Finding the biaxial strain in the (0001) plane that gives WC (P6_3mc) the wanted density

I looked for the biaxial strain in the (0001) plane that brings the density of WC (P6_3mc) to 12.95 g/cm³, within 0.03 g/cm³, using MACE-MPA-0 in MACE 0.3.16. The calculations can only be done at 0, +1.2, +2.4 and +3.6 %. Any answer has to come from that set.

The first setting tried is 0 %, which gives 13.47 g/cm³. The value so far is too high. Since stretching a crystal usually lowers its density, the next setting to try is +1.2 %, which gave 13.30 g/cm³. A straight line through the last two runs hits the target at about +3.7 %. The nearest setting available is +3.6 %, which gives 12.96 g/cm³. That sits within the tolerance of the target, so no further runs are needed. Total: three runs.

Below is the full list of runs, in the same order as they were carried out.

\begin{tabular}{lr}
\hline
strain (\%) & density (g/cm³) \\
\hline
0 & 13.47 \\
1.2 & 13.30 \\
3.6 & 12.96 \\
\hline
\end{tabular}